**Finding the share of Zn replaced by Cd that gives Zn3WN4 (Pmn2_1) a target formation energy**

This search asks at which share of Zn replaced by Cd the formation energy of Zn3WN4 (Pmn2_1) reaches −0.17 eV/atom, within 0.02 eV/atom. r2SCAN calculations in GPAW answer it. Runs exist only at the following settings: 0, 16.7, 66.7, 83.3 and 100 %.

Starting at 16.7 %, the calculation gives −0.36 eV/atom. Too low, but one run leaves the direction unknown. We therefore run at 0 %, which yields −0.43 eV/atom. The last two runs, joined by a straight line, point to about 62 %. The closest available setting, 66.7 %, gives −0.22 eV/atom. From a linear estimate through the last two points, the target lies near 83 %. We take 83.3 %, the nearest setting, and get −0.16 eV/atom. With this result inside the tolerance, the search is complete.